The target was a substitution energy of 2.059 eV, within 0.080 eV, among 12 antimony-doped crystals. Calculations used PBE+D3(BJ) in VASP, one candidate at a time. For reference, the candidates' changes in volume per atom from earlier calculations were as follows.

| candidate | crystal structure | defect | change in volume (%) |
|---|---|---|---|
| PtSnS4 | P-3m1 | Sb-doped, cell of 24 atoms | -0.5 |
| W3MoSe4S4 | Cm | Sb-doped, cell of 24 atoms | 1.1 |
| TiMoTe2S2 | P-6m2 | Sb-doped, cell of 24 atoms | -0.9 |
| PtSn3Se8 | P2/m | Sb-doped, cell of 24 atoms | 0.2 |
| TiWTe2S2 | P-6m2 | Sb-doped, cell of 24 atoms | -0.2 |
| PdBi2 | I4/mmm | Sb-doped, −1.2% biaxial strain in the (001) plane, cell of 27 atoms | -0.4 |
| Ga6In6TeSe9S2 | P31m | Sb-doped, cell of 24 atoms | 0.9 |
| Te | C2 | Sb-doped, +1.5% biaxial strain in the (11-20) plane, cell of 24 atoms | 0.1 |
| NbW2MoS8 | P-6m2 | Sb-doped, cell of 36 atoms | 2.5 |
| Bi4Se3 | R-3m | Sb-doped, cell of 28 atoms | -0.6 |
| Sn2Se3S | P3m1 | Sb-doped, cell of 24 atoms | 0.1 |
| Sn4Se3S5 | P3m1 | Sb-doped, cell of 36 atoms | 0.0 |

The choice of candidates followed a trend seen in earlier results for antimony-doped crystals: where the change in volume per atom was larger, the substitution energy was mostly higher as well.

The first candidate was Sb-doped Te, with a calculated substitution energy of 0.123 eV. Below target, so the search moved to a larger change in volume per atom: Sb-doped Ga6In6TeSe9S2 (0.9 %) gave 2.071 eV. After two runs, Sb-doped Ga6In6TeSe9S2 gave 2.071 eV, meeting the target of 2.059 eV.